Using PBE in CP2K 2026.2, the share of S replaced by Te was adjusted from run to run to bring the mean nearest-neighbour distance of Li3NbS4 (P-43m) to 2.7082 Å, within 0.0200 Å. The available settings are limited to 0, 25, 50, 75 and 100 %.

The search begins at 0 %, which yields 2.3904 Å. An undershoot at the very first run, which used the outermost setting, leaves a single direction open. Moving one step in that direction, to 50 %, gives 2.4579 Å. The direction was correct but the step too short. A run at 75 % returns 2.4922 Å. Moving further in the same direction, to 100 %, gives 2.7033 Å. The result falls within the tolerance, which completes the search.